To identify which of 11 films that contain chlorine had an ionisation energy of 5.22 eV within 0.20 eV, the candidates were calculated individually with PBE in SIESTA 5.4.2. Structural relaxation had been carried out separately, with PBEsol, prior to these calculations.

The table below gives the band gap of every candidate, as known from previous calculations.

```
candidate           crystal structure                              film  band gap (eV)
Si3Cl(111)                          –  9 Å, H-capped, Cl at the surface           0.94
KClO4(001)                       Pnma                             7.3 Å           5.91
BaCSNCl(010)                   P2_1/m                             4.6 Å           4.33
Na3Li3I2Cl4(110)                 P2/m                            10.4 Å           3.45
K5Br2Cl3(100)                    Immm                             9.0 Å           4.54
LaClO(100)                     P4/nmm                            10.2 Å           4.13
Rb4PCl(100)                    Pmn2_1                            10.7 Å           0.17
Ca2NCl(11-20)                    R-3m                             9.0 Å           1.29
Cs3Rb3IBr2Cl3(100)               Cmm2                             8.7 Å           4.06
NaLi2Sc3N3Cl3(010)                 Cm                            15.0 Å           2.95
Cs5Br4Cl(100)                    I4/m                            22.6 Å           4.34
```

For films that contain chlorine, previous results indicated that the band gap and the ionisation energy mostly rose together, those with a larger band gap having a higher ionisation energy. This informed the selection.

1. Ca2NCl(11-20) was calculated first, and its ionisation energy was found to be 2.22 eV.
2. Being too low, the result led to the choice of Cs5Br4Cl(100), a crystal with a larger band gap of 4.34 eV, which yielded 5.16 eV.

With this result the search was complete, as the crystal met the target.